### Biaxial strain in the (110) plane needed to reach a target minimum optical phonon frequency in KLi2BN2 (I4/mmm)

For KLi2BN2 (I4/mmm), the question is which biaxial strain in the (110) plane gives a minimum optical phonon frequency of 89.2 cm⁻¹, within 0.7 cm⁻¹. Calculations with LDA, run in VASP, are used to answer it. For this question, results exist at 0, +0.5, +1 and +1.5 % only.

The search starts at +1.5 %, and the value there is 87.7 cm⁻¹. Run one used an extreme setting and fell short of the target. With only one direction left to try, +0.5 % came next and gave 94.9 cm⁻¹. The target lies between the results at +0.5 % and +1.5 %, so the next run is at +1 %, between the two. It gives 91.2 cm⁻¹. No available setting meets the target. Of the neighbouring settings +1 % and +1.5 %, whose results bracket 89.2 cm⁻¹, neither is close enough, and +1.5 % comes nearest with 87.7 cm⁻¹. Linear interpolation between them puts the target at about +1.29 %.